### Matching a wanted band gap within crystals that contain aluminium

The target is a band gap of 3.796 eV, within 0.200 eV. The candidates are 10 crystals that contain aluminium. Each is calculated in turn with G0W0@PBE in VASP 6.6.1. All structures had been relaxed with PBE before this step.

We already know the mean atomic mass of every candidate. The table lists these values.

| candidate | structure | mean atomic mass (u) |
|---|---|---|
| TaAlPb2O6 | P4/mmm | 71.8 |
| NaAlO2 | R-3m | 20.5 |
| Al3AsP2 | P3m1 | 36.3 |
| AlN | wurtzite | 20.5 |
| AlInO3 | I4/mcm | 38.0 |
| Sr2AlSbO6 | Fm-3m | 42.0 |
| LiAlS2 | P3m1 | 24.5 |
| ScAl3B2N6 | P3m1 | 19.3 |
| Al3GaSb2P2 | P-4m2 | 57.0 |
| Al3BP2N2 | Pm | 22.7 |

Earlier results for crystals that contain aluminium show a pattern. Those with a higher mean atomic mass mostly have a smaller band gap. This guides the choice. The first calculation is for TaAlPb2O6. It yields 2.848 eV. The result lies below the target. So we move to a lower mean atomic mass. Al3GaSb2P2, with 57.0 u, gives 1.376 eV. The value for Al3GaSb2P2 moved further from the target. The tendency with mean atomic mass does not hold here. The search proceeds. Since that is too low, Al3AsP2, with a lower mean atomic mass of 36.3 u, is next. Result: 2.304 eV. Too low. The next candidate needs a lower mean atomic mass. We take LiAlS2, at 24.5 u. The result is 3.194 eV. The value is too low. We choose ScAl3B2N6, whose mean atomic mass is lower, at 19.3 u. It returns 3.924 eV. This matches the target of 3.796 eV. The crystal sought is found after five runs.